Calculations with PBEsol in the unnamed plane-wave code are used to find, among 15 crystals of four elements, a crystal whose longitudinal speed of sound equals 7.090 km/s to within 0.200 km/s. Only one candidate is calculated at a time.

For each candidate, the volume per atom has been obtained in earlier calculations. These values are collected in the table below.

\begin{tabular}{lrr}
\hline
candidate & structure & volume per atom (Å³) \\
\hline
RbKNb2O6 & R3m & 13.1 \\
ZrTiCo2P2 & P-4m2 & 14.0 \\
Al2InSbP2 & P3m1 & 24.8 \\
Al5RhWMo & P4/mmm & 14.7 \\
Nb2VCN2 & I4mm & 10.1 \\
AgIrWMo & Pmm2 & 15.1 \\
Zr3NbC2N2 & R-3m & 11.8 \\
CoCuAuSn & Pmmm & 14.6 \\
HfTiMo2N4 & P2/m & 10.2 \\
Al2GaInP4 & Pm & 21.5 \\
CsK3I2Cl2 & I4/mmm & 40.5 \\
LiCoIrSi & R-3m & 11.0 \\
CdSn2Se2S & P3m1 & 24.1 \\
AlB3As2P2 & Fmm2 & 14.6 \\
ZrTaNb2N4 & P-6m2 & 10.7 \\
\hline
\end{tabular}

Earlier results for crystals of four elements show that those with a larger volume per atom mostly have a lower longitudinal speed of sound. This was used to guide the choice of candidates.

Starting with ZrTaNb2N4, a value of 7.708 km/s is obtained. With the result above the target, ZrTiCo2P2 is selected next for its larger volume per atom of 14.0 Å³. This yields 7.159 km/s. This is within the tolerance of the target, 7.090 km/s, and this crystal is therefore identified as the one sought. The search ended after two runs.